Using GPAW with PBEsol, the search determines the share of Sb replaced by P at which the lattice parameter b of Al5Sb4As (Cm) equals 4.0018 Å, within a tolerance of 0.0200 Å. Calculations are limited to a fixed set of settings, namely 0, 37.5, 62.5, 75 and 100 %.

A first calculation at 37.5 % yields 4.1469 Å. The value lies above the target. Since one run alone does not reveal the direction, a second run is made at 75 %, which gives 4.0022 Å. The value is close enough to the target, and the workflow ends the search at this point.